Which of 14 crystals of space group Pmm2 that contain nitrogen has a formation energy of −0.6661 eV/atom, within 0.0500 eV/atom? To answer this, we run PET-MAD-S 1.6 calculations in UPET 0.3.1, one candidate at a time. The following table shows the volume per atom of the candidates, which earlier calculations provide.

| candidate | volume per atom (Å³) |
|---|---|
| MgGa2GeN4 | 11.642 |
| HfNb2WN4 | 10.661 |
| WMoN2 | 10.096 |
| WMoSiN | 12.764 |
| HfTiTa2N4 | 10.529 |
| AlGaInN3 | 12.276 |
| NbWCN | 10.764 |
| GaIn3As2N2 | 20.042 |
| TaVN2 | 9.795 |
| In4SbN3 | 19.003 |
| TaWMo2N4 | 10.273 |
| TiMoN2 | 9.823 |
| TaNb2VN4 | 10.337 |
| Ti2V2CN3 | 9.215 |

For crystals of space group Pmm2 that contain nitrogen, earlier results link a larger volume per atom to a higher formation energy in most cases, and this guides the choice. Our first calculation treats TaNb2VN4 and gives a formation energy of −1.3473 eV/atom. With the result below the target, we turn to a larger volume per atom. The candidate WMoSiN has a volume per atom of 12.764 Å³ and gives −0.1249 eV/atom. We fit a straight line to the last two results and obtain a volume per atom of about 11.689 Å³ for the target. The closest remaining candidate, MgGa2GeN4 with 11.642 Å³, gives −0.6379 eV/atom. The result falls within the tolerance, so this is the crystal the search is after.